## The density of Co2Ni2SiGe (P3m1) as a function of pressure

The question is this. At which pressure does the density of Co2Ni2SiGe (P3m1) reach 8.854 g/cm³, within 0.010 g/cm³? We answer it with calculations using PBEsol in VASP 6.6.1. The choice is restricted. Runs are possible at 0, 2.5, 5 and 7.5 GPa, and not at values in between.

The search begins at 0 GPa, and this run gives 8.577 g/cm³.

Here the result is too low. Since pressure raises the density, we can tell where to look rather than guess. The next run uses 2.5 GPa, and it yields 8.671 g/cm³.

From the last two points, a straight line predicts the target at roughly 7.4 GPa. At 7.5 GPa, the nearest available setting, we get 8.848 g/cm³.

That is close enough to 8.854 g/cm³, and we can stop here.